At what biaxial strain in the (001) plane does the volume per atom of SrCl2 (fluorite) come to 28.37 Å³, within 0.07 Å³? This is answered by calculations with CHGNet 0.3.0, carried out in the chgnet package. Calculations exist at -2, -1, 0, +1 and +2 %. Settings in between were not run.

The search starts at 0 %, where the result is 28.98 Å³. We know that stretching a crystal usually gives it more volume. With the value so far too high, the next run is placed at -1 %. It gives 28.66 Å³. Following a straight line through the two most recent runs, the target would be met at roughly -1.9 %. At -2 %, the nearest setting, the result is 28.36 Å³. This meets the target of 28.37 Å³ within the tolerance. The search took three runs in total.